Matching a target Debye temperature within a set of crystals of space group R3m that contain sulfur

Here we search among 14 crystals of space group R3m that contain sulfur for a crystal with a Debye temperature of 313.81 K, give or take 7.00 K. Each candidate is calculated separately with PET-MAD-S 1.6+D3(BJ) in UPET. We already know the mean atomic mass for all candidates, and it is listed below.

```
candidate    mean atomic mass (u)
BeCdSeS                        58
Zn2Cd3Se2S3                    72
Mg2Zn3SeS4                     45
Zn4HgSe2S3                     72
Zn2Cd2SeS3                     66
Cd3Hg2Se2S3                    99
Zn2Cd3Te3S2                    91
Zn2CdHgS4                      72
Zn3Be2SeS4                     42
Zn2Hg2SeS3                     88
ZnCd3Te3S                     102
ZnCd3TeS3                      78
MgZn4Se2S3                     54
ZnS                            49
```

Earlier work on crystals of space group R3m that contain sulfur shows a trend that helps here, since a higher mean atomic mass tends to come with a lower Debye temperature. Following this trend, we can pick the next candidate more sensibly.

A first calculation for ZnS gives 350.54 K. To bring the value down toward the target, we pick a crystal with a higher mean atomic mass, namely MgZn4Se2S3 with 54 u. It yields 312.46 K. Since this result falls within the tolerance, we have found the crystal that matches 313.81 K, after two runs.